The goal is a mean nearest-neighbour distance of 2.17 Å, with a tolerance of 0.01 Å, among 14 crystals of space group Pm that contain nitrogen. We work through them one by one with PBEsol calculations in Quantum ESPRESSO 7.5.

For each candidate the mean atomic mass is already available, as listed below.

\begin{tabular}{lr}
\hline
candidate & mean atomic mass (u) \\
\hline
Ti4NbRuC3N3 & 38.62 \\
Al2GaSbN4 & 37.68 \\
Al2Ga3InN6 & 38.50 \\
Y2Al3Ga3N8 & 36.25 \\
ScAlGaInN4 & 39.06 \\
ZrHf4TiN4 & 90.91 \\
Zn6WTeN8 & 50.99 \\
NbMoCN & 53.72 \\
TaNb3P2N2 & 68.70 \\
TaNb2VC2N2 & 58.72 \\
In4PN3 & 66.53 \\
AlIn2P2N & 55.43 \\
Al2InP2N & 40.79 \\
ZrZnAl2N4 & 33.32 \\
\hline
\end{tabular}

So for crystals of space group Pm that contain nitrogen, the earlier results suggest a rule: when the mean atomic mass is higher, the mean nearest-neighbour distance is mostly larger too. We use that to pick candidates. For the first run we take Ti4NbRuC3N3 and get 2.09 Å. The result is below the target, so we pick a crystal with a higher mean atomic mass, namely Zn6WTeN8 at 50.99 u, and get 1.96 Å. Against what the rule of thumb suggests, Zn6WTeN8 takes us further from the target, which shows the mean atomic mass isn't the whole story. Since that's too low, we look for a higher mean atomic mass. For TaNb3P2N2 the mean atomic mass is 68.70 u, and the result is 2.19 Å. The linear estimate says a mean atomic mass of about 67.16 u. The best match left is In4PN3, with 66.53 u, and it comes out at 2.20 Å. The rule of thumb doesn't hold for In4PN3: the result got further from the target, so other things matter besides the mean atomic mass. We're over the target, so the next candidate should have a lower mean atomic mass. TaNb2VC2N2 has 58.72 u, and it comes out at 2.17 Å. This is close enough to the target of 2.17 Å, so the search can stop with this crystal.